At which biaxial strain in its plane does the mean nearest-neighbour distance of Ga2FeS4 (single layer) come to 2.297 Å, within 0.001 Å? We answer this with PBEsol calculations in GPAW 26.7.0. The search is limited to the settings 0, +0.75, +1.5 and +2.25 %.

At 0 %, the first run yields 2.291 Å.

The value so far is too low. We know that stretching a crystal usually moves its atoms apart. The next setting is therefore +0.75 %. It gives 2.294 Å.

From the last two runs, a straight line gives about +1.50 %. We take +1.5 %, the nearest setting. It returns 2.297 Å.

The target of 2.297 Å is met within the tolerance. The search stops here.